The question was at which biaxial strain in the (001) plane RuO2 (rutile) would have a mean nearest-neighbour distance of 1.9599 Å, to within 0.0020 Å. Calculations with r2SCAN in the unnamed code were used to answer it. The only settings at which runs could be carried out were 0, +1, +2 and +3 %.

A first run was made at +1 %. It gave 1.9475 Å.

At this point the value was too low. From physics, stretching a crystal usually moves its atoms apart. Following this, +2 % was run next and gave 1.9606 Å.

Since this lay within the tolerance, no further runs were needed, and two runs had been made in total.

Interpolating between the runs, exactly 1.9599 Å would have been reached at about +1.95 %.